Tuning the lattice parameter a of Ba6InAg (P-6m2) by varying the pressure

The aim was a lattice parameter a of 7.887 Å for Ba6InAg (P-6m2), within 0.010 Å, by varying the pressure. Calculations used PBEsol in the unnamed code. Only 0, 0.5, 1 and 1.5 GPa are available as settings for the runs.

At 0 GPa, the result is 7.982 Å.

It is known that pressure usually shortens the lattice parameters. The result so far was too high, so the next setting was 0.5 GPa. This gave 7.892 Å. The search stops here, since the result matches 7.887 Å within the tolerance.